Target: a shear modulus of 28.21 GPa, within 0.70 GPa, among 8 crystals that contain indium. Method: MACE-MPA-0 in MACE 0.3.16, one candidate per run.

The formation energy of each candidate is known from earlier calculations and is listed in the table below.

| candidate | structure | formation energy (eV/atom) |
|---|---|---|
| AlGa3In4P8 | P3m1 | −0.3276 |
| In4Sb3P | Amm2 | −0.1168 |
| Li4ZnIn2Co | R3m | −0.1504 |
| InPd5 | P-62m | −0.3088 |
| InAg5SbO6 | P312 | −0.8568 |
| Li4In2CoCu | R3m | −0.1183 |
| YInN2 | R-3m | −0.7290 |
| GaIn2As2P | P3m1 | −0.2585 |

For crystals that contain indium, earlier results suggest that the formation energy and the shear modulus mostly move in opposite directions. Candidates with a higher formation energy are therefore expected to have a lower shear modulus.

The first run is for In4Sb3P and gives 17.86 GPa.

Because the last result falls short of the target, InPd5 is taken next for its lower formation energy of −0.3088 eV/atom. Its result is 43.47 GPa.

The straight line through the two latest results reaches the target at a formation energy near −0.1944 eV/atom, so Li4ZnIn2Co, at −0.1504 eV/atom the nearest remaining choice, is calculated next. It gives 30.21 GPa.

From the last two points, a straight line suggests a formation energy of about −0.1265 eV/atom. Among those left, Li4In2CoCu is closest at −0.1183 eV/atom. Its result is 28.74 GPa.

That is within the tolerance, so this is the crystal the search was meant to find.